**Mean nearest-neighbour distance of Si2PbC3 (P3m1) as a function of pressure**

Target: a mean nearest-neighbour distance of 1.9259 Å for Si2PbC3 (P3m1), within 0.0010 Å. Setting: pressure. Method: PBEsol in GPAW 26.7.0. The available settings are limited to 0, 1.5, 3 and 6 GPa.

We start at 0 GPa, which gives 1.9279 Å. The value so far is too high. Since pressure usually brings the atoms closer together, the next run uses 1.5 GPa, which gives 1.9231 Å. The target of 1.9259 Å lies between what 0 GPa and 1.5 GPa give, and those two are neighbours, so no setting remains to try. Neither result is within tolerance. The best available is 0 GPa with 1.9279 Å, and linear interpolation suggests about 0.6 GPa.